The task was to find the shear strain between [001] and [110] that brought the band gap of MgO (rock salt) to 6.945 eV, within 0.020 eV. Calculations were done with G0W0@PBE in VASP. Structural relaxation had been done separately, with PBEsol. Runs were possible only at 0, +2.25, +4.5 and +6.75 %.

The first run, at 0 %, gave 7.156 eV.

With the first run at one end of the range and its value too high, the remaining settings all lay on one side. We ran +4.5 % next and obtained 6.954 eV.

That result lay close enough to the target of 6.945 eV, so no further runs were made.